Matching a wanted band gap among crystals of space group P-4m2

Among 10 crystals of space group P-4m2, one is sought whose band gap is 0.993 eV, within 0.080 eV. Each candidate is calculated in turn, using revPBE in GPAW. All structures had first been relaxed with PBEsol.

The following table gives the mean atomic mass of every candidate. This property is known in advance.

| candidate | mean atomic mass (u) |
|---|---|
| ZnCdSe2 | 84 |
| CdZnS2 | 60 |
| Zr3HfO8 | 48 |
| TaGe2Pb | 133 |
| Al2BiAs | 84 |
| In2AsP | 84 |
| Ge2SnPb | 118 |
| LuTaO4 | 70 |
| ScInN2 | 47 |
| LaTaO4 | 64 |

Earlier work on crystals of space group P-4m2 gives a rule. A higher mean atomic mass mostly means a smaller band gap. The search follows this rule. The search starts with Ge2SnPb. It gives 0.000 eV. This falls short of the target. The next crystal, ZnCdSe2, has a lower mean atomic mass of 84 u. Its result is 0.982 eV. This crystal is the one sought. The search took two runs.